At which biaxial strain in the (001) plane does the in-plane stress of AlB2N3 (Cm) reach -12.945 GPa, within 1.000 GPa? Calculations with LDA in SIESTA answer this. We can run at -2.4, -1.2, +1.2 and +2.4 %. No other settings are possible.

First run: at -1.2 %, the value is -7.160 GPa. So far the result is too high. Since more stretching needs more tensile stress, the next run uses -2.4 %. The result is -13.229 GPa. The result lies within the tolerance. No further runs are needed.